The biaxial strain in the (0001) plane at which Pb3TeSe2 (P-3m1) reaches a given volume per atom

At what biaxial strain in the (0001) plane does the volume per atom of Pb3TeSe2 (P-3m1) come to 31.411 Å³, within 0.050 Å³? This is answered by calculations with PW91, carried out in VASP. The settings covered by the runs are -1.5, -0.75, 0, +0.75 and +1.5 %. No other settings can be checked with this data.

A first run is made at 0 %. It gives 31.640 Å³. We know that stretching a crystal usually gives it more volume. With the value so far too high, the next run is placed at -1.5 %. It gives 31.175 Å³.

Drawing a straight line through the last two results puts the target near -0.74 %. The closest setting that can be used is -0.75 %, and it gives 31.409 Å³. Since this falls within the tolerance, the search is complete.

The runs described above are summarised in the table below, in the order in which they were performed.

```
strain (%)  volume per atom (Å³)
0                         31.640
-1.5                      31.175
-0.75                     31.409
```